## Crystals that contain vanadium: selection by mean nearest-neighbour distance

Which of 11 crystals that contain vanadium has a mean nearest-neighbour distance of 1.915 Å, within 0.030 Å? To answer this, the mean nearest-neighbour distance is computed with PBE, using CP2K, for one candidate at a time. The following table gives the known mean atomic mass of every candidate.

| candidate | structure | mean atomic mass (u) |
|---|---|---|
| NbVBC | P3m1 | 41.7 |
| Ta2VW3 | Cmmm | 160.7 |
| TiV2MoSi8 | Pmm2 | 39.2 |
| V2CoRuGe2 | Pmn2_1 | 67.9 |
| LuVSe4 | I4_1/amd | 90.3 |
| Nb3V3GaGe | R3 | 71.7 |
| VMnO4 | Cmmm | 28.3 |
| V3Te4 | P6_3/m | 94.7 |
| VZn3 | Cu3Au type | 61.8 |
| VPt2Si | P2_1/m | 117.3 |
| HfNb2VN4 | P2/m | 58.9 |

Earlier results for crystals that contain vanadium show that those with a higher mean atomic mass mostly have a larger mean nearest-neighbour distance. This guides the choice of candidates. The calculation for V3Te4, the first candidate, gives 2.677 Å. Since the result is above the target, a crystal with a lower mean atomic mass is chosen next. This is VMnO4, whose mean atomic mass is 28.3 u, and its result is 1.912 Å. Since this result is within the tolerance of the target value, the search among the candidates is complete.